Progress on finding a wanted work function among films with (110) faces that contain germanium

We search 10 films with (110) faces that contain germanium for one with a work function of 3.963 eV, within 0.040 eV, and calculate the work function with PBEsol in GPAW for one candidate at a time.

For each candidate, the mean nearest-neighbour distance is already known from earlier calculations:

| candidate | crystal structure | film | mean nearest-neighbour distance (Å) |
|---|---|---|---|
| Si2GeC(110) | Pmn2_1 | 9.2 Å | 2.01 |
| WMoSi3Ge(110) | P4mm | 6.8 Å | 2.54 |
| CoPtSiGe(110) | P4mm | 4.6 Å | 2.33 |
| FeCo2Ge(110) | Heusler | 4.0 Å | 2.37 |
| TiVGe4(110) | F222 | 6.4 Å | 2.50 |
| Li2CdGe(110) | Heusler | 6.7 Å | 2.68 |
| IrRu2Ge(110) | – | 8 Å, Ge at the surface | 2.65 |
| Ru2SiGe(110) | P4/mmm | 6.3 Å | 2.49 |
| TiNbSi2Ge2(110) | F222 | 8.5 Å | 2.54 |
| Li2ZnGe(110) | F-43m | 6.5 Å | 2.57 |

For films with (110) faces that contain germanium, earlier results show that the work function mostly falls as the mean nearest-neighbour distance rises, with a larger mean nearest-neighbour distance giving a smaller work function. This steers the search.

1. For TiVGe4(110), the first candidate, we get 4.431 eV.
2. The result is too high, so we move to a crystal with a larger mean nearest-neighbour distance: Li2CdGe(110), with 2.68 Å. It gives 3.974 eV.

This crystal is the one the search looks for, so it ends here.